Matching a target band gap across crystals that contain bromine

Among 9 crystals that contain bromine, we look for a band gap of 4.55 eV, within 0.10 eV. One candidate at a time, AM05 calculations in ABINIT 10.8.3 give the band gap. We take the structures from an earlier relaxation with PBE. The known mean atomic mass of every candidate appears in the following table.

| candidate | structure | mean atomic mass (u) |
|---|---|---|
| Na3LiBr3Cl | R3m | 43.9 |
| Cd3Br4F2 | I4/mmm | 77.2 |
| Cd3Br2Cl2F2 | Fmmm | 67.3 |
| Na3LiBr4 | P-43m | 49.4 |
| SrCaBr2Cl2 | R3m | 59.7 |
| Ti2PBr | P-6m2 | 51.7 |
| Cs5RbBr6 | P2/m | 102.5 |
| Na3LiBrCl3 | R3m | 32.8 |
| Na3LiBr2Cl2 | Cmm2 | 38.3 |

Among crystals that contain bromine, a higher mean atomic mass mostly goes with a smaller band gap, according to earlier results. This guides which candidate we try. For Na3LiBr4, the first candidate, we get 4.36 eV. Too low, so we pick Na3LiBr3Cl, with a lower mean atomic mass of 43.9 u, and get 4.37 eV. We need a higher result, so we take Na3LiBr2Cl2, with a lower mean atomic mass of 38.3 u. The calculation gives 4.38 eV. The value falls short, and Na3LiBrCl3 (mean atomic mass 32.8 u, which is lower) comes next, giving 4.64 eV. That makes this crystal the one we want, and we stop here.